# Screening crystals of four elements for a crystal with a given effective hole mass

Suppose we need a crystal with an effective hole mass of 0.27 mₑ, within 0.06 mₑ, from a set of 12 crystals of four elements. Calculations with PBEsol in VASP are done for one candidate after another. All structures were first relaxed with r2SCAN and then used as they were.

Earlier calculations give the band gap for every candidate, as listed in the following table.

| candidate | band gap (eV) |
|---|---|
| BaSr2Ti3O9 (P-3m1) | 1.753 |
| Mg3Zn2Cd3Te8 (Pm) | 1.050 |
| Mg3Zn2Cd3S8 (Pm) | 1.790 |
| Hf2Si2SO7 (Cm) | 3.348 |
| Ti2ZnGeO6 (R3) | 1.407 |
| ZrHf2TiO8 (R3m) | 1.934 |
| Ba3AlPO7 (P6_3mc) | 3.373 |
| Ba4CaSn5O15 (P4/mmm) | 0.812 |
| Ba3GaPO7 (P6_3mc) | 3.293 |
| Zn2Ge2AsP3 (C2) | 0.985 |
| Al6SbAs3P2 (Cm) | 1.366 |
| CsLiZnF4 (P4/mmm) | 3.861 |

Since earlier results for crystals of four elements show that a larger band gap mostly goes with a larger effective hole mass, this trend serves as a guide in the search. We begin with Hf2Si2SO7, which gives 1.51 mₑ. The value lies above the target, so the next candidate should have a smaller band gap. We choose ZrHf2TiO8 (1.934 eV) and obtain 0.74 mₑ. A linear estimate from the last two results suggests a band gap near 1.071 eV. The closest remaining candidate is Mg3Zn2Cd3Te8, at 1.050 eV, which yields 0.26 mₑ. This is the crystal we wanted, and the search ended after three runs.